At which biaxial strain in its plane does the mean nearest-neighbour distance of Sb2Te3 (single layer) reach 3.037 Å, within 0.003 Å? This section answers the question with PBE+D3(BJ) calculations in Quantum ESPRESSO. The set of allowed settings is limited to -3, -1.5, 0, +1.5 and +3 %.

As a starting point, we take +3 %. The result is 3.053 Å.

We know that stretching a crystal usually moves its atoms apart. With the current value too high, this points to +1.5 % as the next setting, which gives 3.038 Å. This is within the tolerance, so the search ends after two runs.